The question addressed here is which of 12 crystals of space group Pmn2_1 has a minimum direct gap of 1.428 eV, within 0.200 eV. The minimum direct gap is calculated with HSE06@PBE in GPAW 26.7.0, one candidate at a time. Prior to these calculations, all structures were relaxed with PBE.

For all candidates, the mean atomic mass is available beforehand. The values are as follows.

| candidate | mean atomic mass (u) |
|---|---|
| BaMgF4 | 39.6 |
| Ca2SeSO6 | 28.7 |
| YHO2 | 30.5 |
| ZnCdTe2 | 108.2 |
| AlHO2 | 15.0 |
| Li3AsO4 | 20.0 |
| Al4SiGeS10 | 33.1 |
| ZrSnO4 | 45.7 |
| ZnCdO2 | 52.4 |
| Zn2SeS | 60.4 |
| Mg2SeS | 39.9 |
| OsAsP | 98.7 |

Among crystals of space group Pmn2_1, a higher mean atomic mass has mostly gone with a smaller minimum direct gap in earlier results, and the search makes use of this. A first calculation for ZrSnO4 yields 3.726 eV. Since the value is too high, a candidate with a higher mean atomic mass follows, namely Zn2SeS with 60.4 u. The calculation gives 2.438 eV. This is too high, so a crystal with a higher mean atomic mass is taken next: OsAsP, whose mean atomic mass is 98.7 u. It gives 1.714 eV. As the value exceeds the target, the next candidate is chosen with a higher mean atomic mass. This is ZnCdTe2 (108.2 u), which yields 1.458 eV. The search is complete, since this crystal meets the target, 1.428 eV.